**Finding the biaxial strain in the (11-20) plane at which Zn2Hg2SeS3 (P3m1) reaches a wanted mean nearest-neighbour distance**

We look for the biaxial strain in the (11-20) plane at which Zn2Hg2SeS3 (P3m1) has a mean nearest-neighbour distance of 2.422 Å (to within 0.002 Å), using Stillinger-Weber in LAMMPS 22 Jul 2025. Runs can be performed at -1.2, 0, +1.2 and +2.4 %, but not at any intermediate setting.

Starting at +2.4 %, we obtain 2.441 Å. So far the value is too high. We know that stretching a crystal usually moves its atoms apart, so the search continues with +1.2 % and obtains 2.431 Å. The last two runs suggest, on a straight line, a setting of about +0.1 %. We use 0 % and get 2.422 Å. The result falls within the tolerance, and no further runs are needed.